Task: find the thickness of a film with (100) faces at which the mean nearest-neighbour distance of PdSi (Pnma) reaches 2.417 Å within 0.001 Å, using PBEsol calculations in VASP 6.6.1. The search is restricted to the settings 8.3, 11.1, 13.9 and 16.6 Å.

The first run, at 8.3 Å, gives 2.401 Å. Since the first run, at an end setting, already gave a value that is too low, only one side is left. Next: 11.1 Å, giving 2.408 Å. The trend is right but too small, so 16.6 Å follows and gives 2.417 Å. This matches 2.417 Å within the tolerance. The search ends after three runs.